To find which of 13 crystals that contain lithium reached an effective hole mass of 1.16 mₑ, within 0.06 mₑ, candidates were calculated singly with r2SCAN in GPAW 26.7.0. For each candidate, the band gap was known from previous calculations. These values are collected in the following table.

```
candidate             band gap (eV)
K2LiLuCl6 (R-3m)              5.736
Li4Br3Cl (Pm-3m)              6.127
Rb2Li2SeS (Pmm2)              3.111
NaLiY2S4 (Cm)                 2.147
BaLiSb (P-6m2)                1.029
Li2S3 (Cmc2_1)                1.776
LiIn3As2Se2 (P-4m2)           0.778
LiAgS (half-Heusler)          0.678
Li3AgSe2 (R-3m)               1.934
Li2SeS (P6_3mc)               0.820
Li4SeS3 (P3m1)                1.044
LiGaTe2 (I-42d)               2.107
Cs2LiInCl6 (R-3m)             3.968
```

Previous calculations on crystals that contain lithium had shown a tendency for the effective hole mass to be larger when the band gap was larger. That tendency guided which candidate came next.

Cs2LiInCl6 was calculated first. Its effective hole mass came to 1.72 mₑ. The value was too high, pointing to a smaller band gap. The next candidate, Li3AgSe2 with 1.934 eV, gave 0.61 mₑ. A straight line through the last two results put the target at a band gap of about 2.942 eV. Of the remaining candidates, Rb2Li2SeS came nearest, with 3.111 eV, and it gave 1.14 mₑ. With that result, the search had found its crystal after three runs.